The question considered here is which of 16 crystals of four elements has a maximum zone-centre phonon frequency without LO shift of 169 cm⁻¹, within 20 cm⁻¹. The maximum zone-centre phonon frequency without LO shift is calculated for one candidate at a time with PET-OMat-S in UPET 0.3.1. Previous calculations have established the volume per atom of all candidates. The values are collected in the table that follows.

```
candidate,structure,volume per atom (Å³)
KSnAsCl2,P-6m2,33.652
Co3NiSb3As5,Pm,17.780
ZnCd2Hg2Te5,Imm2,35.134
Mn6PtOsN2,P4/mmm,11.526
Mg2NbBiN4,I-4m2,12.369
Fe4Ni2PdPt,Pmm2,12.614
PdPtTe2S2,P2/m,22.881
Zn3Pb5SeS7,P3m1,29.190
ZnNiSi2O6,C2/c,11.251
YSc4GaN6,P4mm,11.983
NiRuSiGe,P2_1/m,13.723
YSc2Al2N5,R3m,10.909
MnFeCo3Pt3,R-3m,13.295
CeFeCoP2,I-4m2,14.931
La2Ga5In5Co,I-4m2,23.893
CdSnSbN,P3m1,25.651
```

Within crystals of four elements, earlier calculations show that a lower maximum zone-centre phonon frequency without LO shift mostly accompanies a larger volume per atom. Candidates are chosen with this in mind.

1. YSc2Al2N5 is calculated first and gives 690 cm⁻¹.
2. Being too high, this result points to a crystal with a larger volume per atom. The choice falls on Zn3Pb5SeS7 (29.190 Å³), which yields 288 cm⁻¹.
3. A straight line through the last two results places the target at a volume per atom of about 34.602 Å³. Of the remaining candidates, ZnCd2Hg2Te5 comes nearest (35.134 Å³), and it gives 165 cm⁻¹.

Since this result is within the tolerance, the crystal in question is the one looked for.